The aim here is to find at which biaxial strain in the (0001) plane the density of Ti3Ta5C4 (P3m1) comes to 11.540 g/cm³, within 0.020 g/cm³. I answer this with PET-OMat-S calculations in UPET. Calculations can be carried out only at the following settings: -3, -2, -1 and 0 %.

I began at -3 % and obtained 11.686 g/cm³. The value obtained so far was too high. Since stretching a crystal usually lowers its density, I chose -2 % as the next setting, which gave 11.532 g/cm³. This lies within the tolerance around the target of 11.540 g/cm³, so I ended the search after two runs.